A screen of crystals of space group Cmm2 that contain carbon for a chosen lattice parameter b

Among 8 crystals of space group Cmm2 that contain carbon, we look for a lattice parameter b of 8.149 Å. A deviation of up to 0.060 Å is accepted. Candidates are calculated one by one with PBE, using VASP 6.6.1. Known in advance: the mean atomic mass of each candidate. Here it is:

| candidate | mean atomic mass (u) |
|---|---|
| Si3Ge2SnC2 | 47 |
| Zr3TaGe2C2 | 78 |
| Mo3Ge2PbC2 | 83 |
| NbSi3Ge2C2 | 43 |
| Zn3Cd3Te2C2 | 81 |
| Si5GeC2 | 30 |
| Ta3Ge2PbC2 | 115 |
| SiGe2Sn3C2 | 69 |

Earlier results for crystals of space group Cmm2 that contain carbon show that a higher mean atomic mass mostly goes with a larger lattice parameter b. This guides the choice.

We calculate Ta3Ge2PbC2 first. It gives 8.856 Å. Since the result is too high, we choose a crystal with a lower mean atomic mass. This is Mo3Ge2PbC2, at 83 u. Its result is 8.739 Å. Too high. We move to a lower mean atomic mass and pick SiGe2Sn3C2, whose mean atomic mass is 69 u. This gives 8.154 Å. So the search ends with this crystal, close enough to 8.149 Å.